**Dependence of the density of InAs (zinc blende) on biaxial strain in the (111) plane**

This search determines the biaxial strain in the (111) plane that brings the density of InAs (zinc blende) to 5.570 g/cm³ (tolerance 0.010 g/cm³). Each run is a PBEsol calculation in VASP. Runs are available only at -1.2, 0, +1.2 and +2.4 %.

The search starts at +1.2 %, where the value is 5.487 g/cm³. The result so far is too low. Since stretching a crystal usually lowers its density, the next run uses −1.2 %, which gives 5.668 g/cm³. The last two results, joined by a straight line, point to about +0.1 %. We run the nearest available setting, 0 %, and obtain 5.575 g/cm³. This meets the target of 5.570 g/cm³ within the allowed deviation. No further runs are needed.